I want to find the strain along [0001] under uniaxial stress at which the volume per atom of Ga2In3AsP4 (R3m) reaches 24.67 Å³, within 0.02 Å³, using PBE calculations in VASP. My runs have to be done at one of -1.5, -0.75, 0, +0.75 and +1.5 %.

At -1.5 % the result is 24.57 Å³. Result is too low. From physics, stretching a crystal usually gives it more volume. Next I ran -0.75 %, and it gave 24.68 Å³. Good enough: the result is within tolerance, and I made two runs in total.